The question addressed here is at which thickness of a hydrogen-capped film with (110) faces the electron affinity of SnC (zinc blende) reaches 2.704 eV, within 0.040 eV. It is answered by PBE+D3(BJ) calculations in SIESTA 5.4.2. The available runs are restricted to 3.6, 5.3, 7.1 and 8.9 Å, and no intermediate settings can be computed.

Starting at 7.1 Å, the calculation returns 2.362 eV. The first result lies below the target, but the direction in which to proceed cannot be inferred from one run. At 8.9 Å, the value is 2.688 eV. The result is within the tolerance, so the search is complete after two runs.